The biaxial strain in the (001) plane is sought at which the density of TiO2 (I4_1/amd) comes to 3.815 g/cm³, within 0.004 g/cm³. The density is calculated with PET-MAD-S 1.6 in UPET 0.3.1. Runs can be made only at 0, +1, +2 and +3 %.

First run, at 0 %: 3.899 g/cm³. The value so far is too high. Since stretching a crystal usually lowers its density, the next setting is +2 %, on the side this indicates. It gives 3.847 g/cm³. By a straight line through the last two points, the target lies at about +3.2 %. Next run at +3 %, the nearest possible setting, gives 3.815 g/cm³. The result lies within the tolerance around the target 3.815 g/cm³. The search stops after three runs.